We want the strain along [0001] under uniaxial stress at which the minimum direct gap of GaAgO2 (R-3m) comes to 1.623 eV, give or take 0.010 eV. Calculations with PBEsol in Quantum ESPRESSO should tell us. The settings available for runs are -0.8, 0, +0.8 and +1.6 %, and only those.

Starting point: 0 %, which gives 1.831 eV.

That is too high, and one run does not show which way to move, so the second run goes at −0.8 %. It gives 1.927 eV.

A linear estimate from the last two points puts the target near +1.73 %, so we run the closest setting, +1.6 %, and get 1.629 eV.

That result is within the tolerance, which wraps up the search after three runs.

The table below lists every run from this memo in the order it was carried out.

| strain (%) | minimum direct gap (eV) |
|---|---|
| 0 | 1.831 |
| −0.8 | 1.927 |
| 1.6 | 1.629 |